Reaching a target maximum atomic spin moment in BaSrCoNiO5 (Pmmm) by adjusting the pressure

We seek the pressure at which BaSrCoNiO5 (Pmmm) has a maximum atomic spin moment of 2.36 μB, to within 0.01 μB. The answer comes from PBE calculations run in Quantum ESPRESSO. No settings other than 0, 2, 4, 6 and 8 GPa can be run.

At 2 GPa, the first calculation gives 2.33 μB.

Since the value is too low and one run gives no trend, a further run follows at 6 GPa. It gives 2.26 μB.

A straight line through the last two runs reaches the target at about 0.3 GPa. The nearest available setting is 0 GPa, which gives 2.36 μB.

The target of 2.36 μB is thus met within the tolerance. The search ends after three runs.